Out of 15 crystals that contain molybdenum, which has a formation energy of -0.256 eV/atom, within 0.030 eV/atom? I computed candidates one after another with rev-vdW-DF2 in Quantum ESPRESSO 7.5. Candidates and their known mean atomic mass:

```
candidate	mean atomic mass (u)
ReMoSe4 (Cm)	100
Ta2Mo2Te7Se (P3m1)	127
MoTeSe (Imm2)	101
Mo4Te5SeS2 (Pm)	97
TaW2MoSe8 (Pmm2)	106
Mo4Te7Se (Cm)	113
PtMoSnSe6 (R3)	98
MoTeS (Pm)	85
TiMoSe4 (P-3m1)	77
ZrMoS4 (P2/m)	53
HfWMo2Te7Se (Pm)	127
ReWMo2Te8 (Pmm2)	132
Nb3MoSe6S2 (P3m1)	76
HfMoPb2S4 (P-6m2)	102
TiReMo2Te8 (P-6m2)	121
```

For crystals that contain molybdenum, previous calculations show mean atomic mass and formation energy mostly rising together: a higher mean atomic mass, a higher formation energy. The choice follows from that.

MoTeSe goes first and gives a formation energy of -0.441 eV/atom. As the value fell short of the target, Mo4Te7Se, whose mean atomic mass is higher at 113 u, was calculated next and gave -0.269 eV/atom. That is the one, so no further candidates need to be checked.